At which share of In replaced by Ga does the lattice parameter b of ZnIn2Te4 (I-4) come to 12.249 Å, to within 0.020 Å? Calculations with PBEsol in VASP 6.6.1 are used to find out. Permitted settings for the runs: 0, 25, 50, 75 and 100 %.

Run 1 at 0 % gives 12.293 Å. The first run used a setting at one end of the range, and its result was too high. Only settings on one side of it remain, so 50 % is run next. It gives 12.142 Å. A linear estimate from the last two points puts the target near 15 %. The run at 25 %, the closest available setting, gives 12.240 Å. The deviation from the target is within the tolerance, which ends the search.